Objective: a density of 16.357 g/cm³ ± 0.010 g/cm³ for Ta (bcc), reached by adjusting the biaxial strain in the (001) plane. Method: CHGNet 0.3.0, run in the chgnet package. No settings other than -2, -1, 0, +1 and +2 % can be run.

A first run at -1 % gives a value of 16.425 g/cm³.

The result so far is too high, and stretching a crystal usually lowers its density. On that basis the search continues with +1 %, which returns 16.304 g/cm³.

Fitting a straight line to the last two results puts the target near +0.1 %. A run at 0 %, the nearest available setting, yields 16.363 g/cm³.

This is within tolerance of the target, and the search ends.

All runs from this section are given below in order of execution.

```
strain (%),density (g/cm³)
-1,16.425
1,16.304
0,16.363
```